**YNbSiGeS8 (I-4m2): matching a target band gap by varying the biaxial strain in the (001) plane**

The task was to set the biaxial strain in the (001) plane so that YNbSiGeS8 (I-4m2) had a band gap of 0.624 eV, within 0.010 eV. Calculations with LDA in VASP 6.6.1 answered it. The available settings were -3, -2, -1 and 0 %. No others could be used.

A first run at 0 % came out at 0.558 eV.
The first run had used the setting at one end of the range. Its result was too low. Only settings on one side were left. The next was -2 %. It gave 0.705 eV.
From the last two runs, a straight line gave about -0.9 %. We took -1 %, the closest available. It gave 0.630 eV.
That met the tolerance. The search was over after three runs.